Here's a search through 9 films with (10-10) faces for a band gap of 1.6 eV (tolerance 0.1 eV). Each band gap is an r2SCAN+rVV10 calculation in the unnamed code, done one candidate at a time. Here is the mean nearest-neighbour distance for each candidate, taken from earlier calculations:

| candidate | crystal structure | film | mean nearest-neighbour distance (Å) |
|---|---|---|---|
| AlInCu2O4(10-10) | P-3m1 | 10.8 Å | 1.88 |
| Ca3Ag3SbAs2(10-10) | P-62m | 18.7 Å | 2.81 |
| AlP(10-10) | wurtzite | 16.7 Å | 2.34 |
| SrNiO3(10-10) | P6_3mc | 18.5 Å | 2.01 |
| AlInO3(10-10) | P6_3/mmc | 11.3 Å | 1.91 |
| Y(10-10) | hcp | 18.7 Å | 3.51 |
| NbN(10-10) | NiAs type | 7.8 Å | 2.15 |
| ZrGe2O6(10-10) | P-31m | 12.7 Å | 1.86 |
| K2Ge2Pb2O7(10-10) | P-3 | 10.0 Å | 1.95 |

Looking at earlier results for films with (10-10) faces, those with a larger mean nearest-neighbour distance tend to have a smaller band gap. I used that to pick candidates.

I started with AlInO3(10-10), which gives 1.9 eV. Too high. Moving to a larger mean nearest-neighbour distance, the next candidate is SrNiO3(10-10) (2.01 Å), which gives 1.6 eV. This crystal fits 1.6 eV, which means the search is over after two runs.